**Adjusting biaxial strain in the (010) plane to reach a target volume per atom in HfGeO4 (Cmmm)**

A series of PBEsol calculations in GPAW was undertaken to establish the biaxial strain in the (010) plane at which the volume per atom of HfGeO4 (Cmmm) lies within 0.020 Å³ of 10.585 Å³. It should be noted that results can be obtained only at -2.4, -1.6, -0.8 and 0 %.

The initial run was made at 0 % and produced 11.048 Å³. Because stretching a crystal usually gives it more volume, a value that is too high indicates which side of the range to pursue. The run at −0.8 % was chosen on that basis and yields 10.890 Å³. On a straight-line estimate through the last two results, the target lies at about −2.34 %. The next run was therefore made at −2.4 %, the nearest possible setting, and gave 10.579 Å³. The tolerance is met, and the search is accordingly closed.